**Selecting from films with (110) faces by electron affinity**

Our task is to find, among 10 films with (110) faces, a crystal whose electron affinity is 4.74 eV, within 0.10 eV. Each candidate is calculated in turn with HSE06@PBE, using GPAW. The atomic positions and cell shapes come from an earlier relaxation with PBEsol.

We start from values of band gap that were already calculated for every candidate:

```
candidate	crystal structure	film	band gap (eV)
Pb5TeS4(110)	I4/m	20.1 Å	1.0
Hg5Te3Se2(110)	–	12 Å, Se at the surface	0.7
SiGe(110)	zinc blende	7.9 Å, H-capped	1.8
LiCl(110)	–	7 Å, Li at the surface	6.4
CdSe(110)	zinc blende	10.8 Å	2.0
MgSiP2(110)	I-42d	8.1 Å	1.8
MgO(110)	rock salt	8.9 Å	3.7
AlSb(110)	zinc blende	19.6 Å	1.2
Sr2InPO6(110)	Fm-3m	8.2 Å	1.7
CsI(110)	rock salt	8.1 Å	4.2
```

A useful guide comes from earlier results for films with (110) faces. Those with a larger band gap mostly have a smaller electron affinity, so we pick candidates with this in mind. The search opens with Pb5TeS4(110). Its electron affinity is 3.46 eV. We fall short of the target, so the next candidate is Hg5Te3Se2(110), with a smaller band gap of 0.7 eV. Its result is 4.71 eV. That is close enough to the target of 4.74 eV, so this crystal is our answer.